Calculations with r2SCAN in GPAW seek the pressure at which the lattice parameter c of Ge2TeSe (P4/mmm) equals 5.7766 Å, within 0.0030 Å. The possible settings are 0, 0.5, 1, 1.5 and 2 GPa. Values between them were not calculated.

A first calculation at 0 GPa yields 5.7947 Å. The result so far was too high. Since pressure usually shortens the lattice parameters, the next run used 1 GPa. It gave 5.7624 Å.

The last two runs define a straight line. It meets the target at about 0.56 GPa. The next run is at 0.5 GPa, the nearest setting. The result is 5.7782 Å. This is close enough to the target. The search took three runs in all.